Which of the crystals of space group R-3 has the mean nearest-neighbour distance I want?

I look for a mean nearest-neighbour distance of 2.0341 Å, within 0.0100 Å, among 12 crystals of space group R-3. The calculations are done with PET-MAD-S 1.6+D3(BJ) in UPET, one crystal at a time.

The table below lists the mean atomic mass of each candidate, which is already known.

```
candidate  mean atomic mass (u)
Li8TiO6                   13.29
La2TiPbO6                 62.89
Ca3WO6                    40.01
MgSiO3                    20.08
LiAsH6                    10.99
Li8HfO6                   22.00
LiTaO3                    47.18
LiAsF6                    24.48
Li8SnO6                   18.01
La2CdNiO6                 54.49
MgTiO3                    24.03
MgSbSe3                   76.60
```

Among crystals of space group R-3, a higher mean atomic mass has mostly gone with a larger mean nearest-neighbour distance in earlier results, so I let that steer the search. For MgSbSe3, the first candidate, I find 2.5465 Å. Since the value lies above the target, I choose a crystal with a lower mean atomic mass. This is LiAsF6 (24.48 u), which gives 1.7738 Å. From a linear estimate based on the last two results, the target should lie near a mean atomic mass of 42.04 u. The closest remaining candidate is Ca3WO6 (40.01 u). It gives 2.0330 Å. The result lies within the tolerance of the target, which makes this the crystal I wanted.